**ZnCd5O6 (P-3m1): finding the pressure that gives a chosen mean nearest-neighbour distance**

For ZnCd5O6 (P-3m1), the mean nearest-neighbour distance depends on the pressure. Runs with r2SCAN in VASP are used to find where it equals 2.293 Å, within 0.004 Å. Only the settings 0, 5, 10 and 20 GPa can be computed.

A first calculation at 0 GPa gives 2.313 Å. The current value is too high. Since pressure usually brings the atoms closer together, the setting should move accordingly. The next run uses 10 GPa. Its value is 2.270 Å. A straight line through the last two runs reaches the target at about 4.7 GPa. The nearest available setting is 5 GPa, and it gives 2.290 Å. This value is close enough to the target of 2.293 Å. No further run is needed.